We search 10 crystals that contain nitrogen for a minimum direct gap of 4.006 eV, within 0.100 eV, calculating one candidate at a time with PBE+D3(BJ) in SIESTA.

The table lists the volume per atom of every candidate, taken from earlier calculations.

| candidate | volume per atom (Å³) |
|---|---|
| MgSiN2 (P3m1) | 10.95 |
| Al3As2N (I-4m2) | 17.88 |
| LiAlSi2N4 (I-4) | 9.68 |
| MgGeN2 (Pna2_1) | 12.03 |
| CaLi4N2 (I4_1/amd) | 12.65 |
| Si2GeSn3N8 (Pm) | 13.94 |
| BaLi4N2 (I4_1/amd) | 14.67 |
| ZnSiN2 (Pna2_1) | 10.32 |
| ZnGeN2 (Pna2_1) | 11.59 |
| NaNO3 (R-3c) | 12.51 |

For crystals that contain nitrogen, earlier results link a larger volume per atom to a smaller minimum direct gap in most cases. We let this steer the search.

1. We start with NaNO3, whose minimum direct gap comes out at 3.099 eV.
2. The result falls short, so we pick ZnSiN2, whose volume per atom is smaller at 10.32 Å³. We obtain 3.943 eV.

This is the crystal we are looking for, so the search stops here.